## Searching among crystals of three elements for a prescribed band gap

Among 10 crystals of three elements, a crystal with a band gap of 3.675 eV within 0.100 eV is sought. The candidates are calculated one after another with LAK in VASP. The crystal structures had previously been relaxed with PBEsol.

For all candidates the mean atomic mass is available beforehand, as given below.

```
candidate	mean atomic mass (u)
GaInSe2 (I222)	86
MgSc2S4 (spinel)	35
FeNi2Pt (Cmmm)	92
ZnSnO3 (R32)	46
NiCuRu2 (Pmmm)	81
ScAlO3 (I4/mcm)	24
MnFeTe2 (P-3m1)	91
TaV7N8 (Fmm2)	41
Co3Ni3Cu2 (P4mm)	60
Li7TaO6 (R3)	23
```

Earlier results indicate that, within crystals of three elements, the band gap mostly falls as the mean atomic mass rises: those with a higher mean atomic mass have a smaller band gap. The search was directed on this basis. The search is begun with ZnSnO3, giving 2.023 eV. This result is too low, so a crystal with a lower mean atomic mass is taken next: Li7TaO6, with a mean atomic mass of 23 u. It gives 5.199 eV. A straight-line estimate through the latest two results gives a mean atomic mass of about 34 u. Of the candidates not yet calculated, MgSc2S4 lies nearest, at 35 u, and yields 2.271 eV. From a straight line through the last two points, the target is expected near a mean atomic mass of 29 u. Among those remaining, ScAlO3 (24 u) is nearest, and its calculation gives 3.305 eV. No further crystal was identified. From the results obtained so far and the rule used to guide the search, the desired crystal is expected to have a mean atomic mass between 23 u and 24 u, yet none of the remaining candidates falls in this interval. The closest value was found for ScAlO3, at 3.305 eV.